For GaCuS2 (P3m1), we look for the biaxial strain in the (0001) plane giving a density of 4.412 g/cm³, accepting results within 0.009 g/cm³. The calculations use PET-OMat-S in UPET 0.3.1. Only the settings -3, -2, -1 and 0 % are available for runs in this workflow.

The search begins with a run at 0 %. The result is 4.230 g/cm³. Because stretching a crystal usually lowers its density and the current value is too low, the workflow selects -2 % as the next setting. It returns 4.352 g/cm³. A linear estimate from the last two results puts the target at roughly -3.0 %, so the next run is at -3 %. It gives 4.412 g/cm³. That is within the tolerance of the target value, and no further runs are needed.